### Selecting from crystals that contain silicon by volume per atom

CHGNet 0.3.0 calculations in the chgnet package, one candidate at a time, are used to find which of 11 crystals that contain silicon has a volume per atom of 9.287 Å³ to within 0.300 Å³. Each candidate's mean atomic mass is known in advance, as follows:

```
candidate   structure  mean atomic mass (u)
Si2C             P3m1                    23
ZrTiCo2Si4         Pm                    46
HfTiSi2        Pmc2_1                    71
Si5GeC6          P3m1                    24
LaMn2Si2       I4/mmm                    61
ZrWSiN            R3m                    79
Si2GeN4           R3m                    26
CoRu3Si4           Pm                    59
CoNi3Si8         R-3m                    38
ZrHfSi2        P2_1/m                    81
TiSi2            Fddd                    35
```

In earlier results for crystals that contain silicon, mean atomic mass and volume per atom mostly rise together: a higher mean atomic mass goes with a larger volume per atom. The next candidate is chosen on that basis.

Run 1, CoRu3Si4: 13.117 Å³. To bring the value down, Si2GeN4 is chosen for its lower mean atomic mass (26 u). Result: 9.097 Å³. The result is close enough to 9.287 Å³, and the search ends with this crystal.